Finding the biaxial strain in the (001) plane that gives TaNbAsP (Imm2) the wanted volume per atom

We want the biaxial strain in the (001) plane that brings the volume per atom of TaNbAsP (Imm2) to 16.60 Å³, allowing 0.02 Å³ either way. Calculations with PET-OMAD-S in UPET settle this. The settings we can compute are limited to 0, +0.8, +1.6 and +2.4 %.

We start at 0 %, which gives 16.35 Å³. So far the result is too low. We know that stretching a crystal usually gives it more volume, and that points the search toward +1.6 %. The run with +1.6 % gave 16.60 Å³. This is close enough to the target of 16.60 Å³, and the search ends after two runs.